Sought: the biaxial strain in the (010) plane that brings the minimum direct gap of W3MoS8 (Imm2) to 1.62 eV, within 0.01 eV. Each run uses r2SCAN in Quantum ESPRESSO. The calculations start from structures already relaxed with r2SCAN+D3(BJ). Runs are restricted to -3, -2, -1 and 0 %, and the search is confined to these settings.

First, -3 %: the run gives 1.58 eV. The search began at the limit of the available settings, and the result there was too low. With only one direction left open, the next run took -2 % and returned 1.65 eV. No setting reaches the target. The neighbouring settings -3 % and -2 % bracket 1.62 eV, but neither result is within the tolerance. The closer one is -2 %, at 1.65 eV, and a straight line between the two results would reach the target at about -2.4 %.